We now use VASP and PBEsol to find out at what pressure the lattice parameter a of Cu3Rh (Cmme) comes to 2.6480 Å, allowing a tolerance of 0.0007 Å. Only the following settings are available for the runs: 0, 2, 4 and 6 GPa.

The first run, at 0 GPa, gives 2.6525 Å. So far the value is too high. Since pressure usually shortens the lattice parameters, the next setting to try is 4 GPa, which gives 2.6434 Å.

The last two runs define a straight line, which crosses the target near 2.0 GPa. The closest setting on offer is 2 GPa. It gives 2.6479 Å. That is close enough to the target of 2.6480 Å, and we can stop.

For reference, here are all of the runs from this example, in the order we made them.

| pressure (GPa) | a (Å) |
|---|---|
| 0 | 2.6525 |
| 4 | 2.6434 |
| 2 | 2.6479 |